We ask at which biaxial strain in the (010) plane the volume per atom of SnSe (Cmcm) reaches 27.21 Å³ within 0.07 Å³, and answer this with rev-vdW-DF2 calculations in VASP. We compute this quantity only at -1.5, -0.75, 0, +0.75 and +1.5 %.

Starting at 0 %, we obtain a value of 26.84 Å³. So far the value is too low. The known trend that stretching a crystal usually gives it more volume points toward +1.5 %, and the run there produces 27.57 Å³.

From a linear estimate, the target lies at about +0.76 %. The nearest setting we can use is +0.75 %, and it yields 27.21 Å³. This result lies within the tolerance, and the search ends.

For reference, the table below gives each run in chronological order.

\begin{tabular}{lr}
\hline
strain (\%) & volume per atom (Å³) \\
\hline
0 & 26.84 \\
1.5 & 27.57 \\
0.75 & 27.21 \\
\hline
\end{tabular}